Which of the crystals that contain selenium has the wanted band gap

We want to find, among 11 crystals that contain selenium, a crystal whose band gap is 2.63 eV, allowing 0.10 eV. The band gap is calculated for one candidate after another with HSE06 in VASP. For the structures themselves we relied on a previous relaxation with PBEsol. The mean atomic mass is already known for each candidate, as listed below.

```
candidate	mean atomic mass (u)
MgZnHg2Se4 (C2)	101
GeSn3Te2Se2 (Cm)	105
InSbSe3 (R3m)	95
Hg4PbTe4Se (R3m)	160
Sn3TeSe5 (P31m)	98
Mg2ScSe3F (P-6m2)	50
Cr2GaCuSe6 (R3)	71
Mg5Se2S3 (Cm)	38
NaSbSeO (R3m)	60
Ta3SbSe10 (P4mm)	104
Hg3Te2Se (Imm2)	156
```

Among crystals that contain selenium, a higher mean atomic mass has mostly gone with a smaller band gap in earlier results. We use this to decide which candidate to try.

1. We start with MgZnHg2Se4, which gives 1.24 eV.
2. The value falls short, so we go to NaSbSeO, whose mean atomic mass of 60 u is lower. We obtain 1.96 eV.
3. Too low. The next candidate, Mg5Se2S3, has a lower mean atomic mass of 38 u and gives 3.88 eV.
4. If we draw a straight line through the last two results, the target falls at a mean atomic mass of roughly 52 u. The closest candidate left is Mg2ScSe3F, at 50 u, which yields 2.57 eV.

With this crystal the target of 2.63 eV is met, and the search ends after four runs.